Among 15 films with (001) faces, I looked for one with an electron affinity of 3.31 eV to within 0.10 eV, running PBE in SIESTA 5.4.2 on one candidate after the other. The band gap of each candidate is already known from earlier calculations:

```
candidate     crystal structure                    film  band gap (eV)
HfSiO4(001)              P2_1/c                  10.0 Å            3.4
MgTa2O6(001)           P4_2/mnm                  18.5 Å            2.7
Na4SnS4(001)            P-42_1c                   3.5 Å            2.2
CsI(001)              rock salt                  11.7 Å            4.1
Si3Ge(001)                 Cmcm         5.9 Å, H-capped            1.6
HfNF(001)                   P-1                   5.3 Å            2.3
SrMgO2(001)                Pnma                  11.4 Å            2.8
CsCl(001)             rock salt                  10.6 Å            4.9
HfO2(001)                rutile                   8.1 Å            3.3
AlPO4(001)                 P2_1                   4.5 Å            5.6
CaS(001)              rock salt                   8.5 Å            2.6
Hf5S2O8(001)                  –  13 Å, S at the surface            2.6
SiGe2(001)                 Cmcm        16.4 Å, H-capped            0.4
YNbO4(001)                 P2/c                  10.6 Å            3.4
TiS2(001)                 Fd-3m                   4.8 Å            0.7
```

Earlier results for films with (001) faces show that those with a larger band gap mostly have a smaller electron affinity. That guides the choice of the next candidate. First up is SrMgO2(001). Its electron affinity comes out at 2.40 eV. To bring the value up, the next candidate has a smaller band gap: Si3Ge(001) (1.6 eV). The result is 3.25 eV. That result is within the tolerance of the target, so this is the crystal the search was after.